**Finding the thickness of a film with (001) faces at which Cu (fcc) reaches a target mean nearest-neighbour distance**

This search varies the thickness of a film with (001) faces for Cu (fcc) until its mean nearest-neighbour distance comes within 0.0020 Å of 2.5339 Å. Each run uses PBE in VASP. Runs are possible only at 3.6, 7.2, 10.9 and 14.5 Å.

The first run, at 14.5 Å, gives 2.5505 Å. The first run uses the setting at one end of the range and gives a value that is too high. Only settings on one side remain, so 7.2 Å comes next. It gives 2.5345 Å. That is within the tolerance. The search ends after two runs.